**Choosing the thickness of a film with (11-20) faces for a target band gap in MgZnCd2S4 (P3m1)**

For MgZnCd2S4 (P3m1), we search for the thickness of a film with (11-20) faces that gives a band gap of 2.209 eV, with a tolerance of 0.040 eV. The calculations use PBEsol in VASP. You can pick from 4, 6, 8 and 10 Å, and no other settings are possible for the runs.

Our starting point is 10 Å, with a result of 2.076 eV. The first run, at the outermost setting, gave a value that is too low. With that, the search can only move in one direction. Next comes 8 Å, with a result of 2.233 eV. This is within the tolerance of the target, so the search stops here.